A series of PET-OMat-S calculations with UPET 0.3.1 was used to identify the strain along [1-100] under uniaxial stress at which the volume per atom of Sc3AlInN5 (R3m) comes to 11.27 Å³, within 0.01 Å³. Calculations are available only at the following settings: -2, -1, 0, +1 and +2 %.

The search started at +2 % with a result of 11.33 Å³. Because stretching a crystal usually gives it more volume, a value that is too high indicates on which side the target lies. The next run was therefore made at +1 % and yielded 11.27 Å³. The result is within the tolerance, so no further runs were required.